Formation energy screening across crystals that contain iron

The aim is to find, among 12 crystals that contain iron, one with a formation energy of -1.29 eV/atom (tolerance 0.06 eV/atom). Each candidate is calculated in turn with r2SCAN in the unnamed plane-wave code. Each candidate already has a calculated mean nearest-neighbour distance from earlier work. These are the values:

```
candidate,structure,mean nearest-neighbour distance (Å)
BaFe2As2,I4/mmm,2.517
VFeBi,half-Heusler,2.551
Mn2FeC6N6,P-31m,1.362
Fe6Si2B,P-62m,2.248
Th2FeN3,Immm,2.136
ZnFeO2,P4/mmm,2.115
FeCu2SnSe4,I-42m,2.438
FePd4Pt3,I4/mmm,2.749
V2FeW,Heusler,2.565
LiFeAsO4,Pnma,1.802
V4Fe4BiSb3,P-43m,2.495
FeNi2Ir3,P3m1,2.501
```

In crystals that contain iron, the mean nearest-neighbour distance and formation energy have mostly moved together in earlier results: a larger mean nearest-neighbour distance, a higher formation energy. That is used to pick the next candidate. First candidate: FeNi2Ir3, with a formation energy of 0.19 eV/atom. Too high. Moving to a smaller mean nearest-neighbour distance, I ran LiFeAsO4 (mean nearest-neighbour distance 1.802 Å) and got -1.65 eV/atom. The result is too low. ZnFeO2, whose mean nearest-neighbour distance is 2.115 Å and so larger, gives -1.31 eV/atom. That is close enough to -1.29 eV/atom to be within the tolerance, so this crystal is the one sought.